**Exercise: setting the lattice parameter a of Co3Ir (P-6m2) by changing the share of Ir replaced by Rh**

Using revPBE in SIESTA, we search for the share of Ir replaced by Rh at which the lattice parameter a of Co3Ir (P-6m2) equals 2.6098 Å within 0.0010 Å. Keep in mind that runs exist for 0, 33.3, 66.7 and 100 % only.

Our first run is at 0 %. The result is 2.6315 Å. Our first run sat at the end of the range of settings, and its value came out too high. Only settings on one side remain, so we try 33.3 % next, which gives 2.6242 Å. The linear estimate from the last two runs is about 99 %. Of the available settings, 100 % is nearest. It gives 2.6101 Å. That is close enough to the target of 2.6098 Å, and we stop after three runs.